Our target is a volume per atom of 13.6 Å³ for TaNbO5 (P2_1/m), with a tolerance of 0.1 Å³. The quantity to vary is the pressure. Calculations are done with PBEsol in the unnamed plane-wave code. Runs are possible only at the settings 0, 4, 8 and 16 GPa.

Start with a run at 0 GPa. This gives 13.8 Å³. Physics helps here: pressure lowers the volume per atom. The current value is too high. So we move to 4 GPa. Its result is 13.6 Å³. The tolerance is met. The search took two runs.